**Zr5HfN6 (P-6m2): finding the right biaxial strain in the (10-10) plane for a target density**

So for Zr5HfN6 (P-6m2), we're looking for the biaxial strain in the (10-10) plane where the density comes out at 8.235 g/cm³, within 0.020 g/cm³. The runs are PET-OMat-S, done in UPET 0.3.1. The choices are -1, 0, +1 and +2 %. Those are the only settings we can run.

First run: +1 %. Result: 8.118 g/cm³.

The last value was too low. We know stretching a crystal usually lowers its density. That tells us the side to search. 0 % is next, and it gives 8.232 g/cm³.

This one is within the tolerance. So we are finished. It took two runs.